The runs below search 8 crystals of space group R-3m that contain sulfur for one whose band gap is 0.76 eV, allowing 0.03 eV either way. Each run covers one candidate and uses PBE in GPAW. All crystal structures in this set come from an earlier relaxation with r2SCAN.

The search uses the mean atomic mass of each candidate, already known and given in this table.

```
candidate  mean atomic mass (u)
HfSn3S8                    65.9
TlBiS2                    119.4
Ge2TeS                     76.2
CsCrS2                     62.3
Pb2TeS                    143.5
Cd2TeS                     96.1
NaYS2                      44.0
Pb2SeS                    131.4
```

Among crystals of space group R-3m that contain sulfur, earlier results suggest that the band gap mostly falls as the mean atomic mass rises. The search uses this to choose the next candidate. First, CsCrS2 is calculated. Its band gap is 0.98 eV. Too high, so the next choice is Ge2TeS, whose mean atomic mass is higher (76.2 u). The result is 0.20 eV. Drawing a straight line through the last two points gives a mean atomic mass of roughly 66.2 u for the target, and the nearest remaining candidate, HfSn3S8 (65.9 u), yields 0.75 eV. This crystal fits the search, and no further candidates are needed.